**The pressure at which Zr2HfNb2N5 (I4mm) reaches a given mean nearest-neighbour distance**

To find the pressure at which Zr2HfNb2N5 (I4mm) has a mean nearest-neighbour distance of 2.1908 Å (within 0.0020 Å), calculations were run with PET-OMAD-S using UPET. Within this data set, results can only be looked up at 0, 5, 10 and 20 GPa.

The first run, at 0 GPa, gives 2.2141 Å. We know that pressure usually brings the atoms closer together. With the value so far too high, the next run is placed at 5 GPa. It gives 2.2014 Å. A straight line through the last two runs reaches the target at about 9.2 GPa. The nearest available setting is 10 GPa, which gives 2.1895 Å. Since this falls within the tolerance, the search is complete.